**Adjusting biaxial strain in the (010) plane to reach a chosen density in Na2In2S3 (C2/m)**

Task: set the biaxial strain in the (010) plane so that the density of Na2In2S3 (C2/m) is 3.381 g/cm³, within 0.006 g/cm³. Method: PBE. Program: VASP 6.6.1. The available settings are -0.8, 0, +0.8 and +1.6 %. No other setting can be run.

Start at 0 %. The run gives 3.459 g/cm³. The value is too high. We know that stretching a crystal usually lowers its density. So we move to +1.6 %. The result is 3.378 g/cm³. The target 3.381 g/cm³ is met within the tolerance. The search ends here.